Crystals that contain tellurium screened for a target effective hole mass

From a set of 11 crystals that contain tellurium, a crystal with an effective hole mass of 0.15 mₑ (tolerance 0.01 mₑ) is sought. The calculations are carried out with PBE+D3 in CP2K, for one candidate at a time. For each candidate, the minimum direct gap is available from earlier work and appears in the table below.

| candidate | minimum direct gap (eV) |
|---|---|
| Ca5Te4O (I4/mmm) | 1.2 |
| Zn4Te3Se (P-4m2) | 1.0 |
| ZnCdTe2 (R3m) | 0.7 |
| Ga2TeSe (P3m1) | 0.4 |
| Zn2CdTe3 (P3m1) | 0.8 |
| Zn4Te2SeS (Amm2) | 0.9 |
| HgPbTe2 (R3m) | 0.8 |
| Mg4Te3Se (P-4m2) | 2.1 |
| GaTe (P-6m2) | 0.4 |
| NaTlSb2Te4 (C2/m) | 0.7 |
| CuTeCN (R3m) | 1.5 |

For crystals that contain tellurium, previous results show a tendency for the effective hole mass to be larger where the minimum direct gap is larger. This is used to guide the search.

The initial calculation, for Zn2CdTe3, returns 0.18 mₑ.

With the value too high, ZnCdTe2 is chosen next for its smaller minimum direct gap of 0.7 eV. The calculation returns 0.15 mₑ.

This is close enough to the target of 0.15 mₑ, and the search concludes with this crystal after two runs.